# Searching crystals of three elements for a crystal with a target longitudinal speed of sound

I wanted to find which of 10 crystals of three elements has a longitudinal speed of sound of 5.10 km/s, within 0.07 km/s, calculating the longitudinal speed of sound for one candidate at a time with MACE-MPA-0 in MACE.

I start from the volume per atom of the candidates, which earlier calculations have already determined. The values are listed below.

| candidate | volume per atom (Å³) |
|---|---|
| NiCu2Ag (R3m) | 13.37 |
| Mg3ZnSe4 (C2/m) | 20.46 |
| SrCa3Mg8 (P3m1) | 29.12 |
| Co3Ni2Pd (P3m1) | 11.82 |
| MgCuO2 (R3m) | 11.98 |
| Sc3AuRu2 (P4/mmm) | 17.56 |
| TiAlAg2 (P4/mmm) | 16.76 |
| Hf3CrN4 (C2/m) | 11.02 |
| Na2SnBi5 (I4/mmm) | 30.09 |
| CdGeO3 (R-3c) | 10.76 |

Earlier results for crystals of three elements show that those with a larger volume per atom mostly have a lower longitudinal speed of sound. I use this to guide the choice.

1. My first calculation was for Na2SnBi5. It gave 2.58 km/s.
2. The result is below the target. Next came NiCu2Ag, with a smaller volume per atom of 13.37 Å³, which gave 4.50 km/s.
3. To bring the value up, I picked CdGeO3, with a smaller volume per atom (10.76 Å³), and got 6.27 km/s.
4. A straight line through the last two results puts the target at a volume per atom of about 12.49 Å³. Of the remaining candidates, MgCuO2 comes nearest (11.98 Å³), and it gave 6.21 km/s.

The search closes without a match. Judging by the guiding rule and what I have computed so far, the volume per atom of the wanted crystal should be between 11.98 Å³ and 13.37 Å³. Among the candidates I have not yet tried, none lies in this window. The nearest value I obtained was NiCu2Ag's, at 4.50 km/s.